This search looks for the strain along [010] under uniaxial stress that gives Co3NiSi8 (Cmmm) a mean nearest-neighbour distance of 2.2954 Å. The tolerance is 0.0004 Å. Each run uses PBEsol in the unnamed code. Only -2, -1, 0, +1 and +2 % can be used. Other settings are not available for runs.

At 0 %, the first calculation gives 2.2934 Å. So far the result is too low. Since stretching a crystal usually moves its atoms apart, the search moves to +2 %. That run gives 2.2980 Å. The last two runs define a straight line. It meets the target near +0.9 %. The run is made at +1 %, the nearest setting, and gives 2.2955 Å. This lies within the tolerance. The search took three runs.